**Searching crystals of three elements for a target band gap**

Among 10 crystals of three elements, we look for a band gap of 0.83 eV, give or take 0.10 eV. The candidates are calculated one after another using LDA in SIESTA. Before these calculations, all structures had been relaxed with HSE06+D3.

Below, each candidate is listed with its mean atomic mass, which we already know.

```json
[
  {"candidate": "NbBr2O", "structure": "C2", "mean atomic mass (u)": 67},
  {"candidate": "MgH6C2", "structure": "P2_1/c", "mean atomic mass (u)": 6},
  {"candidate": "Sb3As5Se12", "structure": "Pm", "mean atomic mass (u)": 84},
  {"candidate": "H3C4S", "structure": "P2_1/c", "mean atomic mass (u)": 10},
  {"candidate": "FeC5O5", "structure": "C2/c", "mean atomic mass (u)": 18},
  {"candidate": "ZnH6C2", "structure": "P2_1/c", "mean atomic mass (u)": 11},
  {"candidate": "H2C7S6", "structure": "P-1", "mean atomic mass (u)": 19},
  {"candidate": "InGeTe3", "structure": "R-3", "mean atomic mass (u)": 114},
  {"candidate": "TeH6C8", "structure": "P2_1", "mean atomic mass (u)": 15},
  {"candidate": "SbAs3Se6", "structure": "Pmc2_1", "mean atomic mass (u)": 82}
]
```

Earlier results give us a hint for crystals of three elements. Those whose mean atomic mass is higher mostly have a band gap that is smaller, so we pick candidates with that in mind.

First up is MgH6C2. Its band gap is 3.46 eV. With the result above the target, the next choice is Sb3As5Se12, which has a higher mean atomic mass of 84 u. Its result is 0.42 eV. The last two results, joined by a straight line, call for a mean atomic mass of about 73 u. We take NbBr2O, the nearest remaining match at 67 u, and get 0.80 eV. That meets the target of 0.83 eV, and this crystal is the one we were after.